The task is to find, among 14 crystals of three elements, a crystal with a volume per atom of 21.396 Å³ give or take 0.400 Å³. We work through the candidates one by one, using Stillinger-Weber in LAMMPS 22 Jul 2025. For every candidate, the mean atomic mass is known in advance and listed below.

```
candidate,structure,mean atomic mass (u)
Hg4TeSe3,P3m1,146
CdHg2Te3,Cm,149
Cd8Te3Se5,P3m1,105
Zn3Te2S,Cm,81
Cd3SeS2,Cm,80
CdHg4Te5,Imm2,155
ZnHg4S5,R3m,103
Cd5Se4S,R3m,91
Cd2TeS,P3m1,96
CdHg4Se5,R3m,131
Zn2SeS,I2_12_12_1,60
Cd2HgS3,Cmc2_1,87
Cd3Se2S,P3m1,88
Zn3HgSe4,P-4m2,89
```

Earlier results show that, for crystals of three elements, the volume per atom is mostly larger where the mean atomic mass is higher. This is the rule we use to pick candidates.

Our first calculation is for CdHg4Te5, with a result of 33.755 Å³.

Too high. The next candidate should have a lower mean atomic mass, so we pick Zn2SeS, with 60 u, and get 21.481 Å³.

That makes this crystal the one we wanted, and the search is done.